## Finding the right biaxial strain in its plane for a chosen film height in PtSeS (single layer)

The aim is to find the biaxial strain in its plane that gives PtSeS (single layer) a film height of 2.53 Å, within 0.01 Å. This is worked out with a series of calculations using MACE-MPA-0 in MACE. Runs are possible at -3, -1.5, 0, +1.5 and +3 %, and at no other settings.

To begin with, a run at -1.5 % gives 2.73 Å. That is too high, and a single run does not show which way to go, so the next run is at -3 %. It gives 2.79 Å.

The last two runs, joined by a straight line, reach the target at roughly +3.5 %. So the next run is at +3 %, the nearest setting available, giving 2.53 Å. With this result inside the tolerance, the search is complete after three runs.